The question is which biaxial strain in the (100) plane brings the volume per atom of TiSnS4 (Cm) to 20.47 Å³, within 0.03 Å³. Each run uses PBE+D3(BJ) in VASP. Only the settings -3, -2, -1 and 0 % are available for runs.

The search starts at 0 % and gets 20.67 Å³. Because stretching a crystal usually gives it more volume, a value that is too high points to -2 %. That setting gives 20.24 Å³.

A straight line through the last two runs reaches the target at about -0.9 %. The nearest available setting, -1 %, gives 20.45 Å³. That is close enough to 20.47 Å³, within tolerance, so no further run is made.